Calculations with PET-OMat-S, performed in UPET 0.3.1, were used to establish at which strain along [110] under uniaxial stress the volume per atom of Te (Pm-3m) came to 32.660 Å³ within a tolerance of 0.010 Å³. No settings other than -3, -2, -1 and 0 % could be used for the runs.

The initial setting was −1 %, for which 32.765 Å³ was obtained. The current value was too high, and because stretching a crystal usually gives it more volume, the search turned to the side this implied. At −3 % the result was 32.581 Å³.

Drawing a straight line through the two most recent results gave an estimate of about −2.1 %. At −2 %, the nearest setting available, the value was 32.653 Å³. The value was within the tolerance, so the search concluded after three runs.

All runs from the preceding account are collected in the table below, in chronological order.

```
strain (%)  volume per atom (Å³)
−1                        32.765
−3                        32.581
−2                        32.653
```